Goal: among 13 crystals of two elements, one with an elastic constant C44 of 31.58 GPa, within 3.00 GPa. The elastic constant C44 is calculated per candidate with r2SCAN+SOC in the unnamed plane-wave code.

Known values of the volume per atom from earlier calculations are given for all candidates in the table below.

```
candidate    structure  volume per atom (Å³)
ZrIr3       Cu3Au type                  15.5
HfMo2      cubic Laves                  17.9
HfZn2      cubic Laves                  16.1
NaBi            P4/mmm                  28.7
LaPd3       Cu3Au type                  18.5
CdTe          wurtzite                  35.3
Al2Mo           P6/mmm                  15.0
LaIn3       Cu3Au type                  27.1
ZrZn2      cubic Laves                  16.5
GeO2          P4_12_12                  14.7
TcO3         ReO3 type                  13.0
SiO2          P4_12_12                  14.3
SnTe         rock salt                  32.3
```

Earlier results for crystals of two elements show that those with a larger volume per atom mostly have a lower elastic constant C44. This guides the choice of the next candidate.

Starting with SiO2, we get 75.36 GPa.

This is too high, so the next candidate has a larger volume per atom: LaPd3, with 18.5 Å³. It gives 49.95 GPa.

We need a lower value and therefore a larger volume per atom. The next candidate, LaIn3 (27.1 Å³), yields 32.35 GPa.

This is the crystal the search was looking for.